The share of In replaced by Bi is sought at which the mean nearest-neighbour distance of GaIn3O6 (R3) comes to 2.0892 Å (tolerance 0.0040 Å). Method: WC in SIESTA 5.4.2. The search is restricted to the settings 0, 33.3, 66.7 and 100 %.

At 100 %: 2.1364 Å. With the extreme setting the value is too high, which leaves settings on one side only. 66.7 % comes next and gives 2.1042 Å. Still short of the target, so the next run goes further, to 0 %, and gives 2.0624 Å. The last two runs, joined by a straight line, point to about 43 %. At 33.3 %, the closest available, the result is 2.0902 Å. This is within the tolerance of the target, so the search ends.